Using WC in GPAW, we search for the strain along [0001] under uniaxial stress at which PbTe (NiAs type) has a volume per atom of 33.866 Å³, to within 0.008 Å³. Calculations are available only at -2, -1, 0, +1 and +2 %.

Starting at 0 %, we obtain 33.784 Å³.

It is known that stretching a crystal usually gives it more volume. As the result was too low, the search moved to +2 % and obtained 33.862 Å³.

This result lies within the tolerance, which ends the search after two runs.